The question is at which biaxial strain in the (10-10) plane the strain normal to the plane of Ta4Ru2C3N3 (P-62m) reaches 1.727 %, within 0.300 %. I answered it with PET-OMAD-S calculations in UPET. Only -3, -1.5, +1.5 and +3 % are available as settings for the runs.

The first run is at +3 % and gives -2.082 %. So far the value is too low. The next setting follows from the fact that a crystal that is stretched in a plane usually gets thinner across it, which points to +1.5 %. Its result is -1.137 %. The straight line through the two most recent points crosses the target at about -3.0 %. Running at -3 %, the nearest option, gives 2.529 %. Linearly, the last two runs point to about -2.0 %. The nearest setting is -1.5 %, and the calculation there gives 1.124 %. There is no setting between -3 % and -1.5 %, and the target of 1.727 % sits between their results without either being within the tolerance. The closest is -1.5 %, giving 1.124 %. A linear estimate for the target is about -2.1 %.